Find which of 11 crystals of four elements has a band gap within 0.200 eV of 2.394 eV. Each candidate is calculated in turn, using optB88-vdW+U in VASP 6.6.1. The crystal structures had previously been relaxed with PBEsol.

Known values of mean atomic mass for the candidates:

| candidate | structure | mean atomic mass (u) |
|---|---|---|
| ZrHfTi2O8 | Pmmm | 41 |
| GdYSc2O6 | Pmn2_1 | 43 |
| MgZnSn2O6 | R3 | 42 |
| ZnHgSeS | R3m | 94 |
| MgHf2ZnO6 | R3 | 54 |
| MgZnSi2O6 | R3 | 24 |
| Eu2HgTe2Se | I4/mmm | 140 |
| MnCdC2O6 | R-3 | 29 |
| HgPb2Te2Se | I4/mmm | 158 |
| HfTi2SiO8 | Pmmm | 36 |
| CaZnSO | Pmm2 | 38 |

We are guided by earlier results for crystals of four elements: where the mean atomic mass is higher, the band gap is mostly smaller. Candidate 1 is ZnHgSeS, with a band gap of 0.272 eV. Since the value falls short of the target, we choose a lower mean atomic mass: MgZnSn2O6 (42 u), which gives 2.299 eV. We have found the crystal matching 2.394 eV, after two runs.